### Determination of the biaxial strain in the (0001) plane at which AlP (wurtzite) attains a given density

At what biaxial strain in the (0001) plane does the density of AlP (wurtzite) come to 2.206 g/cm³? A result within 0.005 g/cm³ is accepted, and each run is made with GFN1-xTB in tblite 0.8.0. It is assumed that runs are possible at -1, 0, +1 and +2 % and at no other settings.

A starting value of 2.171 g/cm³ is obtained at +2 %. The next setting is fixed by the observation that stretching a crystal usually lowers its density. As the present value is too low, the run is made at 0 %. It gives 2.237 g/cm³. If the last two points are joined by a straight line, the target is met at roughly +0.9 %. At +1 %, the nearest setting that can be used, the result is 2.203 g/cm³. The target of 2.206 g/cm³ is thus met within the tolerance, and the search is complete after three runs.

The table below lists the runs described above, in the order in which they were performed.

| strain (%) | density (g/cm³) |
|---|---|
| 2 | 2.171 |
| 0 | 2.237 |
| 1 | 2.203 |